So, for SrCl2 (fluorite): which biaxial strain in the (001) plane brings its density to 3.328 g/cm³, to within 0.010 g/cm³? We'll work it out with PBEsol, using VASP. We can only run it at -4.5, -3, -1.5 and 0 %, so those are the settings to pick from.

We start at 0 % and get 3.185 g/cm³. The value so far is too low, and we know that stretching a crystal usually lowers its density. That points us to -3 %, which gives 3.322 g/cm³. That's on target: -3 % gives 3.322 g/cm³, and it took two runs in total.